We go through 10 point defects in crystals that contain lithium one at a time, computing the substitution energy with MACE-MPA-0+D3(BJ) in MACE, until one lands within 0.20 eV of 3.43 eV.

The changes in volume per atom of the candidates come from earlier calculations and are listed below.

<table>
<tr><th>candidate</th><th>crystal structure</th><th>defect</th><th>change in volume (%)</th></tr>
<tr><td>Cs2LiYCl6</td><td>Fm-3m</td><td>Rb-doped, cell of 40 atoms</td><td>−0.6</td></tr>
<tr><td>LiZnPS4</td><td>I-4</td><td>Ge-doped, cell of 35 atoms</td><td>1.9</td></tr>
<tr><td>Li8S3O</td><td>Pm-3m</td><td>P-doped, cell of 48 atoms</td><td>2.9</td></tr>
<tr><td>KLiTe</td><td>P4/nmm</td><td>I-doped, −1% biaxial strain in the (001) plane, cell of 24 atoms</td><td>2.7</td></tr>
<tr><td>LiNbO3</td><td>R3c</td><td>Se-doped, cell of 40 atoms</td><td>4.0</td></tr>
<tr><td>Li16Nb2N8O</td><td>R-3</td><td>Pb-doped, cell of 27 atoms</td><td>16.8</td></tr>
<tr><td>NaLiNb2O6</td><td>R3</td><td>Pb-doped, cell of 40 atoms</td><td>4.6</td></tr>
<tr><td>LiInAsCl</td><td>R3m</td><td>I-doped, cell of 28 atoms</td><td>2.1</td></tr>
<tr><td>LiCuAg6O4</td><td>I222</td><td>As-doped, cell of 24 atoms</td><td>3.6</td></tr>
<tr><td>LiNbZnO4</td><td>P4_122</td><td>Ta-doped, cell of 28 atoms</td><td>−0.1</td></tr>
</table>

For point defects in crystals that contain lithium, earlier results link a larger change in volume per atom to a higher substitution energy in most cases. That guides which candidate comes next. Starting candidate Ge-doped LiZnPS4. Result: 0.30 eV. Too low. We pick Se-doped LiNbO3 with a larger change in volume per atom of 4.0 % and obtain 4.61 eV. We fit a straight line to the last two results and find a change in volume per atom of about 3.4 %. Among the rest, As-doped LiCuAg6O4 (3.6 %) is nearest. It gives 1.62 eV. End of search: three runs give no match. Going by the rule and the results, the wanted crystal needs a change in volume per atom from 3.6 % to 4.0 %. The remaining candidates all lie outside that window, and Se-doped LiNbO3 comes closest with 4.61 eV.